This section follows a search for the biaxial strain in the (100) plane that brings the strain normal to the plane of Si3Ge4Sn (Cm) to -0.4 %, with a tolerance of 0.1 %, based on PET-OMat-S runs in UPET. Runs are available at -1.5, -0.75, +0.75 and +1.5 % and at no other settings, which means the setting in question can only be one of these.

A first calculation at -0.75 % yields 0.2 %. It is known that a crystal that is stretched in a plane usually gets thinner across it. With the current value too high, this pointed the search toward +0.75 %, and the run there gave -0.2 %. From a straight line through the last two runs, the target should be reached at about +1.50 %. The next run is therefore made at +1.5 %, the nearest setting available, and gives -0.5 %. This satisfies the tolerance, and the search is complete.